Among 12 crystals of space group Fm-3m, I searched for an effective electron mass of 0.57 mₑ within 0.02 mₑ, running SCAN in GPAW 26.7.0 for one candidate at a time. Earlier calculations give the following band gaps for the candidates:

\begin{tabular}{lr}
\hline
candidate & band gap (eV) \\
\hline
Cs2AgSbCl6 & 1.5 \\
Cs2LiBiBr6 & 3.1 \\
Cs2AgBiBr6 & 1.4 \\
Rb3Sb & 1.0 \\
K2SiF6 & 8.5 \\
Cs2AgAsCl6 & 1.4 \\
Na3Sb & 1.0 \\
Na3TlF6 & 4.1 \\
Na3InF6 & 5.6 \\
Cs2NaBiBr6 & 3.3 \\
Na3YF6 & 6.0 \\
In2SiF6 & 4.2 \\
\hline
\end{tabular}

Previous results for crystals of space group Fm-3m say that a larger band gap mostly means a larger effective electron mass, at least within this group. The search relies on that. The calculated effective electron mass of Rb3Sb, the first candidate, is 0.15 mₑ. Too low, so next a crystal with a larger band gap: Na3YF6 (6.0 eV), which gives 0.61 mₑ. A linear estimate through the last two runs gives about 5.6 eV in band gap. The closest candidate not yet run is Na3InF6, at 5.6 eV. It gives 0.58 mₑ. That is close enough to 0.57 mₑ to be within the tolerance, so this crystal is the one sought.